### A search of crystals of space group P-1 for a prescribed band gap

One of 15 crystals of space group P-1 is to be identified whose band gap comes to 1.422 eV, within 0.100 eV. The candidates are calculated in turn with PBEsol in VASP.

Earlier calculations provide the volume per atom for all candidates. These values are collected below.

| candidate | volume per atom (Å³) |
|---|---|
| La3GeI5 | 39.1 |
| Cs2SiTe4 | 42.4 |
| Ta4S5O5 | 23.3 |
| Ti2GeSnO8 | 10.6 |
| MgAl4 | 17.3 |
| LiMn3CrO8 | 10.6 |
| NbMo3 | 15.8 |
| KHg | 35.8 |
| TiSi2GeO8 | 8.9 |
| ZrSi2GeO8 | 9.4 |
| Na2ZnSnO4 | 11.5 |
| Zr7P4O8 | 15.8 |
| Na2CaZrO4 | 12.9 |
| AlAgPt2F12 | 13.3 |
| HfSi2GeO8 | 9.3 |

Earlier results for crystals of space group P-1 show that those with a larger volume per atom mostly have a smaller band gap. This guides the choice of the next candidate.

1. The first calculation, for MgAl4, yields a band gap of 0.000 eV.
2. The value lies below the target. Choosing a smaller volume per atom, the next candidate is HfSi2GeO8 at 9.3 Å³, giving 2.716 eV.
3. A straight line through the two latest results reaches the target at a volume per atom near 13.1 Å³. With 12.9 Å³, Na2CaZrO4 is the nearest remaining candidate and gives 4.241 eV.
4. Against the expected tendency, Na2CaZrO4 lies further from the target than the previous candidate. The volume per atom is thus not the only factor, and the search goes on. Being above the target, the result points to a crystal with a larger volume per atom. For NbMo3, with 15.8 Å³, the calculation gives 0.000 eV.
5. Too low a result calls for a smaller volume per atom. The candidate AlAgPt2F12, at 13.3 Å³, gives 1.413 eV.

This is the crystal that was looked for, and the search stops here.